The mean nearest-neighbour distance of NaH (rock salt) is to be brought to 2.3938 Å, within 0.0200 Å, by adjusting the share of Na replaced by K. All runs use PBEsol in Quantum ESPRESSO 7.5. Calculations are available only at the following settings: 0, 25, 50, 75 and 100 %.

The run at 100 % returns 2.7869 Å.

An extreme setting was used for the first run, and the resulting value exceeded the target. The remaining settings all lie on one side of it. Of these, 50 % came next and gave 2.6229 Å.

The direction was correct, though the step was too small. At 0 %, further on, the value is 2.3961 Å.

This lies within the tolerance, and the search ends here.